A target effective electron mass among crystals of two elements

The target is an effective electron mass of 0.43 mₑ, within 0.01 mₑ. The candidates are 10 crystals of two elements. Each is calculated in turn with LDA in Quantum ESPRESSO. All structures had been relaxed with PBE+D3(BJ) before this step.

The band gap of every candidate is known from earlier calculations. It is shown below.

```
candidate  structure  band gap (eV)
ZnCl2           R-3m          3.885
AuBr        P4_2/ncm          1.353
AsI3             R-3          1.914
SiS2            Ibam          2.413
CdCl2           R-3m          3.101
MoS2        P6_3/mmc          0.693
WS2         P6_3/mmc          0.807
SbI3             R-3          1.904
MoSe2       P6_3/mmc          0.678
AuI         P4_2/ncm          1.195
```

Earlier results for crystals of two elements show a pattern. Those with a larger band gap mostly have a smaller effective electron mass. This guides the choice.

The first candidate is SbI3. Its effective electron mass comes out as 0.45 mₑ.

The value is too high. We choose AsI3, whose band gap is larger, at 1.914 eV. It returns 0.43 mₑ.

This crystal is the one we were looking for. The search ends.